This section searches for the pressure that brings the Fermi velocity of NiSnPF (P4/mmm) to 2.373 ×10⁵ m/s, within 0.020 ×10⁵ m/s. All runs use LDA (VWN) in FLEUR. Before these calculations, we relax the crystal structures with PBE. The calculations are possible at 0, 4, 8 and 12 GPa and at no other setting.

The first run, at 0 GPa, gives 2.230 ×10⁵ m/s. I start at one end of the range, and the result falls short. This leaves settings on one side only. With 8 GPa, the value becomes 2.511 ×10⁵ m/s.

From a linear estimate based on the last two runs, we expect the target near 4.1 GPa. We run at 4 GPa, the closest available setting, and obtain 2.384 ×10⁵ m/s. The result falls within the tolerance, so no further run is needed.